### Screening crystals that contain indium by volume per atom

Among 10 crystals that contain indium, we looked for one with a volume per atom of 29.57 Å³, allowing 0.70 Å³, and evaluated the candidates one by one with MACE-MPA-0 in MACE. The table gives the known mean atomic mass of every candidate.

```
candidate	structure	mean atomic mass (u)
Li2DyIn	Heusler	72.80
GaInSiO4	C2/m	39.52
InNi2Sb	Pmma	88.49
AlIn2BN4	I-4	40.43
AlIn5P6	Cm	65.58
In2Ag2TeSe3	C2	101.24
AlGa2InSb3As	Cm	90.18
V2InC	P6_3/mmc	57.18
AlGa2In3N6	P31m	49.58
Sc2In2BN5	R3m	40.04
```

In earlier results for crystals that contain indium, the volume per atom was mostly larger where the mean atomic mass was higher. The search uses this as a guide. The search began with V2InC, with a result of 13.47 Å³. Too low, so a higher mean atomic mass was needed next. In2Ag2TeSe3, with a mean atomic mass of 101.24 u, yields 30.57 Å³. Since the result is too high, we chose AlGa2InSb3As, whose mean atomic mass is lower at 90.18 u, and obtained 29.64 Å³. The target, 29.57 Å³, is thus matched within the tolerance, and the search ends with this crystal after three runs.